Screening crystals of space group I4_1md that contain silicon by mean nearest-neighbour distance

Among 11 crystals of space group I4_1md that contain silicon, we look for one with a mean nearest-neighbour distance of 2.583 Å, within 0.040 Å. We calculate candidates one by one with r2SCAN in VASP 6.6.1. Below we list the mean atomic mass of the candidates, known beforehand.

```
candidate  mean atomic mass (u)
LaPtSi                      121
WSiO4                        46
SnSiO4                       35
W2Si3Ge                      87
LaAlSi                       65
SiCO4                        17
VSiO4                        24
LaNiSi                       75
HfSiO4                       45
SiPbO4                       50
NbSiO4                       31
```

For crystals of space group I4_1md that contain silicon, earlier results link a higher mean atomic mass to a larger mean nearest-neighbour distance in most cases. We let this steer the search.

First we calculate NbSiO4, which gives a mean nearest-neighbour distance of 1.798 Å.

The result falls short, so we pick LaNiSi, whose mean atomic mass is higher at 75 u. We obtain 2.597 Å.

This crystal meets the requirement, and we end the search.